The task in this exercise is to find the pressure that brings the density of RbInS2 (I-42d) to 3.69 g/cm³, to within 0.03 g/cm³, using PBEsol as implemented in VASP 6.6.1. Calculations are available only at the following settings: 0, 1.5, 3 and 4.5 GPa.

At 4.5 GPa, the first result is 4.33 g/cm³. Recall that pressure raises the density. The value so far being too high, the next run takes 1.5 GPa, and the result is 3.95 g/cm³.

Fitting a straight line to the last two results puts the target at roughly -0.6 GPa. Running at 0 GPa, the nearest setting, gives 3.70 g/cm³. Here the result meets the target within the tolerance, and the search is complete after three runs.